**Finding the biaxial strain in the (0001) plane that gives NiSb (NiAs type) a target mean nearest-neighbour distance**

At which biaxial strain in the (0001) plane does the mean nearest-neighbour distance of NiSb (NiAs type) come to 2.5629 Å, within 0.0008 Å? To answer this, PBEsol calculations are run in SIESTA 5.4.2 at several settings. Runs are available only at the following settings: -1, 0, +1 and +2 %.

The first run, at −1 %, gives 2.5711 Å. The first run used the setting at one end of the available range, and its result was too high. Only settings on one side of it remain, so the next run uses +1 %, which gives 2.5627 Å. With this result inside the tolerance, the workflow stops, having used two runs in total. If the results are interpolated, the setting for exactly 2.5629 Å comes out at about +0.95 %.